On the choice of share of P replaced by As that gives MnCoP (P-62m) a desired maximum atomic spin moment

The question here is at which share of P replaced by As the maximum atomic spin moment of MnCoP (P-62m) reaches 2.70 μB, within 0.02 μB, and calculations with PBE in Quantum ESPRESSO are used to answer it. Runs are possible at no settings other than 0, 33.3, 66.7 and 100 %, so the question can be answered only to within the spacing of this set.

The search opens with a run at 100 %, which gives 3.04 μB. The search began at an end of the available settings, where the result proved too high. With every remaining option on the opposite side, the natural next step was 66.7 %, and it produced 2.95 μB.

This is closer, though not yet close enough, so we continue in the same direction to 33.3 %, where the result is 2.88 μB. The direction was right but the step too small, so the next run is made further on, at 0 %, and gives 2.69 μB. With this value inside the tolerance, the search comes to an end.